Calculations with r2SCAN in VASP were used to find the biaxial strain in the (001) plane that brings the volume per atom of Nb2MoSi6 (C222) to 13.64 Å³ within 0.02 Å³. Within this data set, the setting takes the values -2.25, -1.5, -0.75 and 0 % only.

A first run was made at -1.5 %. It gives 13.81 Å³.

It is known that stretching a crystal usually gives it more volume. As the value so far is too high, the next run used -2.25 % and yielded 13.65 Å³.

The deviation from the target of 13.64 Å³ is within the tolerance, and the search ends after two runs.